This search asks which of 9 crystals that contain germanium reaches an effective electron mass of 0.139 mₑ, within 0.020 mₑ. We use PBEsol in SIESTA 5.4.2 and calculate one candidate at a time.

For each candidate, the band gap is known from previous calculations. These values are collected here.

| candidate | structure | band gap (eV) |
|---|---|---|
| ZnGe2O5 | Cmcm | 1.4 |
| GeSn3O8 | P2/m | 0.3 |
| HfGeO4 | I4_1/amd | 3.8 |
| HfSi2GeO8 | P2/m | 1.8 |
| Ti5Pt5Si2Ge3 | R3m | 0.9 |
| In2Ge2O7 | Fd-3m | 1.2 |
| Ge2SnN4 | R3m | 1.0 |
| Ge2SnCO8 | Cmm2 | 0.6 |
| Ge2SnO4 | Pbam | 1.3 |

Earlier results for crystals that contain germanium show that those with a larger band gap mostly have a larger effective electron mass. We used this to guide our choice of candidates. We begin the search with Ge2SnCO8 and obtain an effective electron mass of 0.180 mₑ. This is too high, so we next take a crystal with a smaller band gap: GeSn3O8, whose band gap is 0.3 eV. It gives 0.142 mₑ. With this result the crystal meets the requirement, and the search stops.